We want to find the strain along [001] under uniaxial stress at which La2InRu6Si3 (Pmm2) has a transverse strain of −0.545 %, with a tolerance of 0.100 %. To do this, we run PBEsol calculations in VASP at several settings. The calculations can only be run at the following settings: -3, -1.5, +1.5 and +3 %.

At +3 %, the starting point, the calculation yields −1.008 %. The result so far is too low. Since a crystal that is stretched in one direction usually shrinks across it, the next setting should lie on the side that corrects this, so we ran −1.5 %, which gave 0.519 %.

Assuming the result changes linearly through the last two runs, the target lies at about +1.6 %. Using the nearest possible setting, +1.5 %, we obtain −0.516 %. That is close enough to the target of −0.545 %, and no further runs were needed. In total the search took three runs.